# Refractive index of BaTiO3 (Amm2) as a function of strain along [010] under uniaxial stress

This section finds the strain along [010] under uniaxial stress giving BaTiO3 (Amm2) a refractive index of 2.39, within 0.01, using PBEsol calculations in Quantum ESPRESSO. The permitted settings are -1.5, 0, +1.5 and +3 %. No other values can be requested.

Run 1: 0 %, result 2.45. The value is above the target, and the direction of change is not yet known. A second run at +1.5 % gives 2.42. The last two runs, joined by a straight line, give an estimate of +3.0 %. At +3 %, the nearest setting available, the result is 2.39. This value meets the target within the tolerance, and the search is finished after three runs.